Among 17 crystals that contain phosphorus, we look for one with a density of 5.321 g/cm³ within 0.200 g/cm³, calculating the density with PET-MAD-S 1.6 in UPET for one candidate at a time.

Each candidate comes with a known mean atomic mass, collected in the table below.

| candidate | mean atomic mass (u) |
|---|---|
| Ga2CuPS2 (I-4m2) | 49.68 |
| Ga4InP5 (Cm) | 54.86 |
| Na2AuP (Cmcm) | 68.48 |
| In2B2AsP3 (Pmm2) | 52.39 |
| Ga2PN (P4/mmm) | 46.11 |
| Ga2SnPbAs2P2 (Cm) | 84.64 |
| Al3SbAsP (Imm2) | 51.43 |
| RbAlPBr (Cc) | 55.83 |
| ZnSiSbP (R3m) | 61.55 |
| TaNbP2 (Cm) | 83.95 |
| Be3TlBi2P (P-6m2) | 97.19 |
| AlGaInAs2P (Cc) | 65.39 |
| AlGa5As3P2N (Pm) | 56.36 |
| Al2GaAs2P (I-4m2) | 50.75 |
| Al3SbPN (Cm) | 41.28 |
| Cu2PF (R-3m) | 44.27 |
| ZrCu2P2 (P-3m1) | 56.05 |

Earlier results for crystals that contain phosphorus show that those with a higher mean atomic mass mostly have a higher density. This guides the choice of candidates. The search starts at RbAlPBr, whose density is 2.878 g/cm³. This is too low, so we turn to a crystal with a higher mean atomic mass: TaNbP2, with 83.95 u, which gives 8.742 g/cm³. From a linear estimate through the last two results, the target lies at a mean atomic mass of about 67.55 u. The closest remaining crystal, Na2AuP (68.48 u), gives 5.280 g/cm³. The value lies within the tolerance, so this is the crystal in question and no further candidates need checking.